We look for the biaxial strain in the (010) plane that brings the in-plane stress of Co2GeSeS2 (P2_1) to -5.34 GPa (tolerance 0.90 GPa), calculating with PBEsol in GPAW. Only the settings -2.4, -1.2, +1.2 and +2.4 % are available for runs.

At +1.2 %, the calculation gives 4.25 GPa.

The value so far is too high. Since more stretching needs more tensile stress, the next setting is -1.2 %, which gives -4.81 GPa.

The result lies within the tolerance, and the search ends after two runs.